The goal is to find the biaxial strain in the (110) plane that brings the band gap of GaAs (zinc blende) to 0.21 eV, with a tolerance of 0.01 eV. Each run is a PBE calculation in VASP. The available runs cover -1.5, -0.75, 0 and +1.5 %, and no other settings.

Starting at 0 %, we obtain 0.15 eV. This value is below the target. With only one point, the direction is not yet clear, so we try -0.75 % next and get 0.21 eV. That is close enough to the target of 0.21 eV, and we stop after two runs.